Here is our question. At which share of V replaced by Nb does the volume per atom of V3Ni (Pm-3n) reach 12.7 Å³, within 0.2 Å³? We answer it with SOGGA calculations in VASP. Keep in mind that only a few settings are available. They are 0, 16.7, 66.7, 83.3 and 100 %.

Let us start with 83.3 %. The result is 15.2 Å³. The result is above the target. We do not yet know the direction to move. We try 66.7 % and get 14.6 Å³. A straight line through the two latest points crosses the target at roughly 14 %. So we go to 16.7 %, the nearest setting. This gives 12.8 Å³. This result is within the tolerance. No more runs are needed.